The share of Mg replaced by Ca at which MgSe (rock salt) reaches a target Young's modulus

We ask at which share of Mg replaced by Ca the Young's modulus of MgSe (rock salt) reaches 84 GPa within 1 GPa, and answer this with SevenNet-0 calculations in SevenNet. We compute this quantity only at 0, 25, 50, 75 and 100 %.

A first calculation at 50 % gives 76 GPa. A second run at 75 % gives 67 GPa. It is needed because the first value is too low and one run does not show which way to move. A linear estimate from the last two runs puts the target near 28 %, so we run at 25 %, the closest available setting, and obtain 78 GPa. This moves toward the target without reaching it. A further step to 0 % gives 84 GPa. This result lies within the tolerance, and the search ends.